At which biaxial strain in the (001) plane does the maximum zone-centre phonon frequency without LO shift of Cd2HgS3 (I-4m2) reach 302.1 cm⁻¹, within 1.0 cm⁻¹? PBEsol calculations in SIESTA 5.4.2 answer this. Runs can be done only at -2, -1, 0, +1 and +2 %.

A first calculation at 0 % yields 291.7 cm⁻¹. The value is too low, and with only one run the direction is open, so a second run is made at -1 %. Result: 296.7 cm⁻¹. A linear estimate based on the last two runs gives about -2.1 %. The closest setting available is -2 %, with 301.9 cm⁻¹. The result is close enough to 302.1 cm⁻¹, and the search ends here.

Below are the runs described above, in order of execution.

```
strain (%)  max. phonon at Γ, no LO shift (cm⁻¹)
0                                          291.7
-1                                         296.7
-2                                         301.9
```